Finding the biaxial strain in the (001) plane that gives VWMo2S8 (Pmm2) the wanted mean nearest-neighbour distance

Let's find, for VWMo2S8 (Pmm2), the biaxial strain in the (001) plane at which the mean nearest-neighbour distance is 2.404 Å, allowing 0.001 Å either way. The calculations are done with GFN1-xTB in tblite. Before guessing, remember that the setting can only be 0, +1.5, +3 and +4.5 %, because those are the runs we are able to do.

The first run, at +4.5 %, gives 2.407 Å. So far the result is too high. We know that stretching a crystal usually moves its atoms apart. That points us to +3 %, which comes out at 2.404 Å. Here the result is inside the tolerance, and the search is done after two runs.